The aim here is to find the pressure at which the lattice parameter b of TiSiC2 (Cm) reaches 3.1803 Å, to within 0.0020 Å. This was done with calculations using PBE in the unnamed code. In practice, runs were possible at the following settings and no others: 0, 2, 4 and 6 GPa.

Starting at 0 GPa gives a value of 3.2091 Å. It is known that pressure usually shortens the lattice parameters. As the result up to this point was too high, this pointed towards 2 GPa, which gave 3.1977 Å.

The last step went the right way but not far enough, so the next run was further on, at 4 GPa. It gives 3.1868 Å. The last two runs, joined by a straight line, point to about 5.2 GPa. At 6 GPa, the closest setting to that, the value is 3.1763 Å. The search found no setting within the tolerance. The results for 4 GPa and 6 GPa, which are neighbours, lie on either side of the target of 3.1803 Å. Of these, 6 GPa is closer, with 3.1763 Å. By linear interpolation, the target would be reached at about 5.2 GPa.

The following table brings together all of the runs, listed in the order they were completed.

```json
[
  {"pressure (GPa)": 0, "b (Å)": 3.2091},
  {"pressure (GPa)": 2, "b (Å)": 3.1977},
  {"pressure (GPa)": 4, "b (Å)": 3.1868},
  {"pressure (GPa)": 6, "b (Å)": 3.1763}
]
```